Using MACE-MPA-0 in MACE, I searched for the shear strain between [100] and [010] at which Ti2CN (Cmmm) has a mean nearest-neighbour distance of 2.090 Å, within 0.002 Å. I can only run the calculation at the following settings: 0, +1.5, +3 and +4.5 %.

A first calculation at 0 % gives 2.128 Å. My first run used a setting at one end of the range, and its value came out too high. That leaves only the settings on one side, so I ran +3 % next. It gives 2.104 Å. Taking the last two runs and joining them by a straight line gives about +4.8 % for the target. Running +4.5 %, the closest available, gives 2.089 Å. I accepted this value, since it lies within the tolerance, and made no further runs.